# Screening crystals that contain indium by mean nearest-neighbour distance

There are 10 crystals that contain indium to choose from, and the goal is a mean nearest-neighbour distance of 3.1994 Å within 0.0500 Å. Candidates are calculated in turn with PET-MAD-S 1.6 in UPET 0.3.1. The table below gives the known mean atomic mass of each candidate.

\begin{tabular}{lrr}
\hline
candidate & structure & mean atomic mass (u) \\
\hline
In3AsN2 & P3m1 & 74.6 \\
In7Te10 & R32 & 122.3 \\
InBSbN & Pmm2 & 65.3 \\
InAuSn2 & P4/mmm & 137.3 \\
InBr & CsCl type & 97.4 \\
AgInTe2 & I-42d & 119.5 \\
Y5InN6 & P2/m & 53.6 \\
In3SbAsP & P3m1 & 95.4 \\
GaIn2Sb2As & C2 & 103.0 \\
GaInN2 & P3m1 & 53.1 \\
\hline
\end{tabular}

Earlier results for crystals that contain indium show that those with a higher mean atomic mass mostly have a larger mean nearest-neighbour distance. That guides the choice of the next candidate. The search begins with In3AsN2, which gives 2.2340 Å. Too low. The next candidate is In7Te10, whose mean atomic mass is higher at 122.3 u, and it gives 2.7893 Å. That is too low, so the next pick has a higher mean atomic mass: InAuSn2, with 137.3 u. It gives 3.2029 Å. That result is within the tolerance of the target, so this is the crystal the search was after.